## Locating the biaxial strain in the (0001) plane at which ScAlO3 (R3c) reaches a target birefringence

The question is which biaxial strain in the (0001) plane brings the birefringence of ScAlO3 (R3c) to -0.0524, within 0.0020. Calculations with PBEsol in VASP answer it. The available settings are limited to -1.5, 0, +1.5 and +3 %.

Starting at +3 %, the calculation gives -0.0861. The first run used the setting at one end of the range, and its value came out too low. That leaves only the settings on one side, so 0 % is tried next. It gives -0.0647. A straight line through the last two runs reaches the target at about -1.7 %. The nearest available setting, -1.5 %, gives -0.0531. This is within tolerance. The search ends.